The question addressed is at which pressure the lattice parameter a of Ca2FeMoSi2 (P-4m2) reaches 3.90 Å, within 0.01 Å. This is answered by PBEsol calculations in VASP 6.6.1. Runs are possible at 0, 1.5, 3 and 6 GPa and at no other settings.

A first run was made at 3 GPa, giving 3.88 Å.

With the value so far being too low, the search is moved towards 1.5 GPa, because pressure usually shortens the lattice parameters. This run gives 3.90 Å. The value is accepted, since it falls within the tolerance of the target. The search ends after two runs.